# Matching a wanted band gap within crystals that contain sulfur

The search covers 9 crystals that contain sulfur. Target: a band gap of 3.4 eV, within 0.1 eV. Each candidate is calculated in turn, with B1WC in VASP. These calculations start from structures relaxed with r2SCAN.

Below, each candidate appears with its known mean atomic mass.

| candidate | structure | mean atomic mass (u) |
|---|---|---|
| LiCSN | R3m | 16.3 |
| CuCSN | R3m | 30.4 |
| Zn2SeS | P-4m2 | 60.4 |
| TiSnS4 | I-4 | 49.1 |
| Al2CuAgS4 | I-42m | 44.2 |
| Zn4Se3S | P-43m | 66.3 |
| AgCSN | R3m | 41.5 |
| Li2BeSnS4 | I-4 | 33.7 |
| Zn4SeS3 | P-43m | 54.6 |

For crystals that contain sulfur, mean atomic mass and band gap tend to move in opposite directions. Earlier results show a higher mean atomic mass mostly paired with a smaller band gap. This steers the choice.

The opening candidate, Zn2SeS, yields 2.6 eV.

That is too low. The next candidate has a lower mean atomic mass: Al2CuAgS4, at 44.2 u. It gives 2.5 eV.

The result for Al2CuAgS4 moved away from the target. This goes against the rule of thumb. The mean atomic mass alone does not decide the outcome. With the result below the target, the search moved to CuCSN, whose mean atomic mass is lower at 30.4 u, and obtained 3.4 eV.

The result matches 3.4 eV. This crystal is the answer.